Our aim is a mean nearest-neighbour distance of 1.9328 Å for RhIrO4 (Cmmm), within 0.0020 Å. The setting to vary is the pressure, and each run is a PET-OMAD-S calculation in UPET. Runs can be done at 0, 4, 8, 12 and 16 GPa, but not at any setting in between or beyond.

We start at 0 GPa and get 1.9446 Å.

So far the value is too high. Since pressure usually brings the atoms closer together, the next setting to try is 4 GPa, which gives 1.9335 Å. With 1.9335 Å at 4 GPa, the target of 1.9328 Å is met after two runs.